Here the question is which of 11 crystals that contain aluminium reaches a volume per atom of 11.142 Å³, give or take 0.300 Å³. The volume per atom is computed for one candidate at a time, with PBE in Quantum ESPRESSO 7.5.

We already have the mean atomic mass for each crystal, as follows.

```
candidate     structure  mean atomic mass (u)
YAl2Ga4AsN8       I-4m2                 38.05
AlCoNi2             R3m                 50.83
ZnAl4CdO8         F-43m                 29.55
TiTaAl4            Imma                 56.12
TiAl2CoNi2         P3m1                 46.36
AlGaCu2O4         P-6m2                 35.97
AlBiTeO2           I4mm                 79.11
AlW3               P2/m                144.63
LuAl3        Cu3Au type                 63.98
ScAl3N4              Pm                 22.74
AlFeN2O8             C2                 19.90
```

For crystals that contain aluminium, earlier results suggest that the volume per atom is mostly larger where the mean atomic mass is higher. We use this as a guide.

1. The search begins with ScAl3N4, for which the volume per atom is 11.568 Å³.
2. The value is too high. AlFeN2O8, whose mean atomic mass is lower at 19.90 u, comes next and gives 11.322 Å³.

The result is within the tolerance, so this is the crystal we were looking for.